Tuning the density of TiMo2C3 (P-6m2) by biaxial strain in the (0001) plane

Calculations with PBE in GPAW 26.7.0 are used to find the biaxial strain in the (0001) plane that gives TiMo2C3 (P-6m2) a density of 6.781 g/cm³, with a tolerance of 0.030 g/cm³. Runs are available at 0, +1.5, +3 and +4.5 % and at no intermediate or further settings.

The run at 0 % is the first and gives 7.277 g/cm³. It is known that stretching a crystal usually lowers its density. With the current value too high, this points to +3 % as the next setting. The run gave 6.933 g/cm³. The straight line through the two most recent results crosses the target at about +4.3 %. At +4.5 %, the nearest setting available, the result is 6.765 g/cm³. This is sufficiently close to the target of 6.781 g/cm³, so the search ends after three runs.